## Search over strain along [0001] under uniaxial stress for the volume per atom of FeTe (NiAs type)

This section finds, by PBEsol calculations in GPAW 26.7.0, the strain along [0001] under uniaxial stress at which the volume per atom of FeTe (NiAs type) comes within 0.007 Å³ of 17.355 Å³. Calculations are available only at -1, -0.5, 0, +0.5 and +1 %.

Run 1: −1 %, result 17.255 Å³. The result is too low. The next setting, 0 %, was taken on the side indicated by the fact that stretching a crystal usually gives it more volume. It gave 17.328 Å³.

A straight line through the last two runs reaches the target at about +0.37 %. The nearest available setting is +0.5 %, which gives 17.359 Å³. This satisfies the tolerance for the target value 17.355 Å³, and the search ends after three runs.

Below, each run described above appears in the order it was made.

```
strain (%)  volume per atom (Å³)
−1                        17.255
0                         17.328
0.5                       17.359
```